**Locating the shear strain between [0001] and [11-20] at which Ti (hcp) attains a given mean nearest-neighbour distance**

Using SG4 in VASP, we determined the shear strain between [0001] and [11-20] required for the mean nearest-neighbour distance of Ti (hcp) to equal 2.8142 Å within 0.0040 Å. Runs are available at 0, +2.25, +4.5 and +6.75 % and at no other settings.

The search started at 0 %, where the value obtained was 2.8424 Å.

An extreme setting was used for the first run, and its value exceeded the target. The remaining candidates therefore all lay to one side of it. Moving to +4.5 % gave 2.7899 Å.

From a linear estimate through the last two runs, the target should be reached at roughly +2.4 %. At +2.25 %, the closest accessible setting, the value was 2.8160 Å.

With this value inside the tolerance, the search was concluded.

The runs set out above are listed again below, in the order in which they were completed.

<table>
<tr><th>strain (%)</th><th>mean nearest-neighbour distance (Å)</th></tr>
<tr><td>0</td><td>2.8424</td></tr>
<tr><td>4.5</td><td>2.7899</td></tr>
<tr><td>2.25</td><td>2.8160</td></tr>
</table>